I searched 10 crystals of space group Pm-3m for a mean nearest-neighbour distance of 2.92 Å, allowing 0.03 Å. The calculations were made with r2SCAN in VASP, one candidate after another.

Each candidate's mean atomic mass, known in advance, is given below:

```
candidate	mean atomic mass (u)
SiPb3O	133.14
Ca3BiN	68.64
La4MgIn3Ag8	111.71
Zr3NbN4	52.83
Ni3IrSi8	49.41
TlAuPd2	153.55
YAg3B	84.67
Cd3PbSe4	107.54
NdRh3C	93.00
CaP6	32.27
```

Earlier results for crystals of space group Pm-3m show that those with a higher mean atomic mass mostly have a larger mean nearest-neighbour distance. I used this to guide the choice of candidates.

Starting with Ca3BiN, I obtained a mean nearest-neighbour distance of 2.65 Å. That is too low, so I took a crystal with a higher mean atomic mass next: Cd3PbSe4, with a mean atomic mass of 107.54 u. It gave 2.91 Å. This crystal is therefore the one sought, found after two runs.